### Band gap across crystals that contain indium: finding a crystal with a set value

Using VASP and PBEsol, the band gap of 14 crystals that contain indium is calculated candidate by candidate until one reaches 0.390 eV within 0.050 eV. Structural relaxation was not part of these runs: it had been done before with LDA.

For every candidate, the mean atomic mass is known in advance:

| candidate | structure | mean atomic mass (u) |
|---|---|---|
| GaIn2Sb3 | I-4m2 | 110.77 |
| In2GeS | R3m | 83.58 |
| YInAg4 | F-43m | 105.87 |
| In4AsP3 | Amm2 | 78.39 |
| GaInBiAs | P3m1 | 117.11 |
| YInAgAu3 | R3m | 150.42 |
| Al4GaIn3As8 | Amm2 | 70.09 |
| InPb2SbO6 | P4/mmm | 74.70 |
| ScInCdO4 | R3m | 48.03 |
| ScInO3 | R-3 | 41.55 |
| InAu3 | Pmmn | 176.43 |
| YSc2In2N5 | Imm2 | 47.85 |
| InGaZnO4 | R3m | 44.85 |
| MgIn2SiO6 | I4/m | 37.80 |

Since earlier results for crystals that contain indium show that a higher mean atomic mass mostly comes with a smaller band gap, the mean atomic mass serves as a guide.

Starting with GaIn2Sb3, the calculation gives a band gap of 0.000 eV. As the value falls short of the target, the next candidate should have a lower mean atomic mass. This is In2GeS, at 83.58 u, which gives 0.000 eV. Too low, then. Next is Al4GaIn3As8, whose mean atomic mass of 70.09 u is lower, and it yields 0.898 eV. A straight line through the last two results puts the target at a mean atomic mass of about 77.72 u. Of the remaining candidates, In4AsP3 (78.39 u) comes nearest and gives 0.419 eV. This is the crystal we were looking for, so the search ends.